**Tuning the in-plane stress of Si5GeN8 (Pm) by biaxial strain in the (001) plane**

This brief looks for the biaxial strain in the (001) plane at which Si5GeN8 (Pm) has an in-plane stress of 6.332 GPa, to within 0.600 GPa. The calculations use PET-OMAD-S and are run with UPET. For reference, the available settings are -1.5, -0.75, +0.75 and +1.5 %, and no others.

We begin at -1.5 %, which gives -6.501 GPa. So far the result is too low, and more stretching needs more tensile stress. The search therefore continues with +0.75 %, and the value becomes 3.075 GPa. A straight line through the last two runs reaches the target at about +1.52 %. The nearest available setting is +1.5 %, which gives 6.027 GPa. That is close enough to the target of 6.332 GPa, and the search stops here.

The following table gathers these runs in the sequence in which they were performed.

| strain (%) | in-plane stress (GPa) |
|---|---|
| -1.5 | -6.501 |
| 0.75 | 3.075 |
| 1.5 | 6.027 |